## Finding the pressure that gives SrTe (rock salt) a chosen volume per atom

At which pressure does the volume per atom of SrTe (rock salt) reach 34.85 Å³, to within 0.50 Å³? We answer this with PBE calculations in the unnamed code. Only the settings -2, -1, 0, 0.3, 0.7, 1.5, 3, 5, 7.5 and 10 GPa are available for runs.

Starting at 0 GPa, we get 37.92 Å³. Our value is too high. It is known that pressure lowers the volume per atom. Following that, we try 5 GPa and obtain 33.62 Å³. A straight line through the two latest results hits the target at about 3.57 GPa. The closest setting is 3 GPa, with a result of 35.04 Å³. That is within the tolerance, which ends the search after three runs.